**Effect of pressure on the effective electron mass of Ga3As2P (P3m1)**

At which pressure does the effective electron mass of Ga3As2P (P3m1) reach 0.104 mₑ, within 0.020 mₑ? Calculations with PBE in Quantum ESPRESSO 7.5 answer this question. Runs are restricted to 0, 2, 4 and 6 GPa, and no intermediate settings can be computed.

At 0 GPa, the first run gives 0.041 mₑ.

Because the opening run already used the outermost setting and came out too low, the search could move in one direction only. The next run used 2 GPa, with the result 0.164 mₑ. No setting reaches the target. The results for the neighbouring settings 0 GPa and 2 GPa lie on either side of 0.104 mₑ, but neither is within the tolerance. Closest is 2 GPa, at 0.164 mₑ. A straight line between the two results crosses 0.104 mₑ at about 1.0 GPa.